Crystals of space group P3m1 screened for a given minimum direct gap

The task was to find which of 14 crystals of space group P3m1 had a minimum direct gap of 2.9 eV, within 0.1 eV. The minimum direct gap was calculated with PBEsol in SIESTA 5.4.2 for one candidate at a time.

Before the search began, we collected the formation energy of each candidate from earlier calculations, as shown in the table.

| candidate | formation energy (eV/atom) |
|---|---|
| Mg3Zn2CdTe6 | -0.53 |
| Cd3Te2Se | -0.32 |
| CuAgI2 | -0.28 |
| Y4AlInN6 | -1.44 |
| MgZnCd2O4 | -1.54 |
| Mg3Zn2CdSe6 | -0.89 |
| Mg3Zn2CdS6 | -1.09 |
| La2LuYO6 | -3.57 |
| YInN2 | -0.99 |
| Cd6SeS5 | -0.64 |
| Hf2SnPb3O9 | -2.26 |
| In3AsP2 | -0.20 |
| Si2GeSnO8 | -1.79 |
| CaZn5O6 | -1.76 |

For crystals of space group P3m1, earlier results had shown that the formation energy and the minimum direct gap mostly moved in opposite directions, with a higher formation energy giving a smaller minimum direct gap. We relied on this when choosing. The search began with CuAgI2. Its minimum direct gap was calculated as 1.3 eV. Since the value was too low, the next candidate had a lower formation energy. This was MgZnCd2O4, with a formation energy of -1.54 eV/atom, and it gave 0.2 eV. With MgZnCd2O4, the result moved away from the target although the rule of thumb suggested otherwise, so the formation energy was not the only factor at work. The search continued. With the result too low, we chose La2LuYO6, whose formation energy of -3.57 eV/atom was lower. Its calculation gave 4.2 eV. With the result too high, we chose Si2GeSnO8, whose formation energy of -1.79 eV/atom was higher. Its calculation gave 2.0 eV. A straight line through the last two results put the target at a formation energy of about -2.52 eV/atom. Of the candidates left, Hf2SnPb3O9 came nearest, at -2.26 eV/atom, and it gave 2.9 eV. This was the crystal we had been looking for, and the search ended there.